Goal: a Debye temperature of 223.8 K ± 10.0 K among 9 crystals that contain gallium. Candidates are calculated one by one (MACE-MPA-0+D3(BJ), MACE). Earlier calculations give the volume per atom of each candidate:

| candidate | structure | volume per atom (Å³) |
|---|---|---|
| ScAl2Ga2In3O12 | R3 | 10.7 |
| GaSiO3 | P-31m | 11.6 |
| Al5GaAs4P2 | Cm | 21.8 |
| AlGaCu2Te2Se2 | C2 | 24.2 |
| GaIn4As5 | Imm2 | 27.6 |
| Ga2BP3 | Imm2 | 16.9 |
| GaAlN2 | Pmn2_1 | 10.9 |
| AlGaIn2O6 | P-6m2 | 11.4 |
| Al2GaIn4P7 | R3m | 23.4 |

The choice is guided by earlier results for crystals that contain gallium: a larger volume per atom mostly means a lower Debye temperature.

For GaAlN2, tried first, the Debye temperature comes out at 710.3 K. The result is too high. GaIn4As5, with the larger volume per atom of 27.6 Å³, follows and gives 222.2 K. This is the crystal sought. The search took two runs.